We search 17 crystals that contain selenium for one with a minimum direct gap of 1.40 eV (to within 0.07 eV), calculating candidates one by one with SCAN in VASP. Structural relaxation was done separately, with PBE. The mean atomic mass is already known for each candidate and is listed below.

```
candidate    structure  mean atomic mass (u)
Zn2Cd3TeSe4         Cm                  91.1
Bi2Se3            Pnma                 131.0
ZnBeSe2          I-42d                  58.1
ZrPbSe3           P4mm                 107.1
In2SeS          Pmn2_1                  85.2
Rb2SeBr6         Fm-3m                  81.0
ZnCdSeS             Cm                  72.2
Ge2TeSe           R-3m                  88.0
Pb2SeS            R-3m                 131.4
Mg6Te2SeS3        P31m                  48.0
Zn2SeS          Pmn2_1                  60.4
NbAu3Se3S          R3m                 119.1
TaNbSe5             Cm                  95.5
TeSe2         P4_32_12                  95.2
Ge3Se2O4            C2                  48.9
LaCuSeO         P4/nmm                  74.4
MgPb2SeS2         Immm                  97.0
```

For crystals that contain selenium, earlier results suggest that the minimum direct gap is mostly smaller where the mean atomic mass is higher, and the search follows this trend.

The first result, for MgPb2SeS2, is 1.63 eV.

To bring the value down, the search moves to a higher mean atomic mass and takes ZrPbSe3 (107.1 u), which gives 1.45 eV.

The search ends here, since this crystal is the one that matches 1.40 eV.